Goal: a strain normal to the plane of 0.56 % for Li2PbAsN (P4/mmm), within 0.06 %, by adjusting the biaxial strain in the (001) plane. All runs use MACE-MPA-0 in MACE 0.3.16. Calculations can be run at -1, -0.5, +0.5 and +1 %, but not at values in between or beyond these.

The run at −0.5 % comes first and gives 0.28 %. The value so far is too low. Since a crystal that is stretched in a plane usually gets thinner across it, I moved to −1 %, which gave 0.58 %. This meets the target: −1 % gives 0.58 %. I needed two runs.